At what strain along [11-20] under uniaxial stress does the uniaxial stress of Ti (hcp) reach 0.6 GPa, within 0.1 GPa? We answer this with calculations using PBEsol in the unnamed code. Only the following settings are available for runs: -1, -0.5, +0.5 and +1 %.

A first calculation at +1 % yields 1.3 GPa.

At this stage the value is too high. Physics helps with the next step: more stretching needs more tensile stress. We therefore choose +0.5 %, which gives 0.7 GPa. This result is close enough to the target of 0.6 GPa, and we stop here after two runs.